# Step by step: matching a target formation energy among crystals that contain aluminium

Here we search among 10 crystals that contain aluminium for a formation energy of −0.44 eV/atom. A result within 0.10 eV/atom counts as a match. We calculate the candidates one after another with r2SCAN in VASP.

The following table gives one value per candidate: its mean nearest-neighbour distance, as found in earlier calculations.

| candidate | structure | mean nearest-neighbour distance (Å) |
|---|---|---|
| ScAl2BiO6 | P4/mmm | 1.9911 |
| Al4GaIn3N8 | Cm | 1.9364 |
| MgAl | Fd-3m | 2.8985 |
| LiZrAlPd | F-43m | 2.7442 |
| YSc2AlN4 | I-4m2 | 2.1775 |
| MgAlHC | P4/mmm | 2.1307 |
| Sc3AlGaN5 | I4mm | 2.1273 |
| LuAlO3 | P2_1/m | 1.9673 |
| TiAlMo | half-Heusler | 2.6370 |
| Al2GaP2N | Imm2 | 2.1667 |

Earlier calculations on crystals that contain aluminium show a trend that guides our choice: crystals of this kind with a larger mean nearest-neighbour distance mostly have a higher formation energy.

Our first choice is LuAlO3, and the calculation gives −3.54 eV/atom. Too low. So the next pick has a larger mean nearest-neighbour distance. LiZrAlPd, with 2.7442 Å, gives −0.69 eV/atom. The last two results define a straight line, and that line meets the target at a mean nearest-neighbour distance of about 2.8123 Å. Of the remaining candidates, MgAl, with 2.8985 Å, is the best match. It gives 0.10 eV/atom. The search has now run its course without finding the crystal it was looking for. Based on the results and the rule we followed, the mean nearest-neighbour distance of that crystal should lie between 2.7442 Å and 2.8985 Å. The remaining candidates all lie outside this range. For reference, the closest result was that of LiZrAlPd, at −0.69 eV/atom.